Search for a target longitudinal speed of sound among crystals of space group R3m

To find which of 12 crystals of space group R3m has a longitudinal speed of sound of 3.39 km/s within 0.20 km/s, candidates are calculated singly with PBEsol in VASP 6.6.1.

Below is the mean nearest-neighbour distance of each candidate, taken from earlier calculations.

| candidate | mean nearest-neighbour distance (Å) |
|---|---|
| In5Sb3P2 | 2.67 |
| AlBP2 | 2.08 |
| Zn3CdHgS5 | 2.37 |
| Zr2Si3GeN8 | 1.92 |
| TiNb3CN3 | 2.15 |
| BaAsH | 2.00 |
| MgS | 2.44 |
| MgSnSeC | 2.25 |
| K4CdAsP | 2.93 |
| LuScNi2Sb2 | 2.61 |
| ZnAlAsSe | 2.43 |
| AlBN2 | 1.64 |

Earlier results for crystals of space group R3m show that those with a larger mean nearest-neighbour distance mostly have a lower longitudinal speed of sound. This trend guided the choice of candidates.

ZnAlAsSe comes first and gives a longitudinal speed of sound of 5.02 km/s.

Too high, so the search moves to a larger mean nearest-neighbour distance. LuScNi2Sb2, with 2.61 Å, gives 4.91 km/s.

The result exceeds the target. K4CdAsP, whose mean nearest-neighbour distance is larger at 2.93 Å, follows and gives 3.37 km/s.

This is the crystal sought. The search took three runs.